Crystals of two elements: looking for a suitable refractive index

I looked for one of 10 crystals of two elements with a refractive index of 2.718 within 0.030, calculating the candidates one by one with PBEsol in the unnamed code.

Here are the minimum direct gaps of the candidates, as known from previous calculations:

```
candidate,structure,minimum direct gap (eV)
La2O3,P-3m1,3.859
GeO2,rutile,1.566
SiO2,rutile,5.354
TiO2,rutile,1.869
MgC2,rutile,2.754
La2Se3,P-3m1,1.677
Al4C3,R-3m,1.932
ZnS,P6_3mc,2.121
MgTe,zinc blende,2.348
La2S3,P-3m1,2.113
```

I chose candidates with one trend in mind: in earlier results for crystals of two elements, those with a larger minimum direct gap tend to have a lower refractive index.

The first candidate was La2Se3, with a refractive index of 2.916. Being above the target, this pointed towards a larger minimum direct gap, so I took MgTe next, with a minimum direct gap of 2.348 eV, and got 2.368. A straight line through the last two results puts the target at a minimum direct gap of about 1.919 eV. Of those left, Al4C3 comes nearest with 1.932 eV, and it gave 2.845. Drawing a straight line through the two latest results gives about 2.043 eV for the minimum direct gap. La2S3, at 2.113 eV, is the nearest of the remaining crystals, and its result was 2.707. This crystal fits the target, so no further candidates needed checking.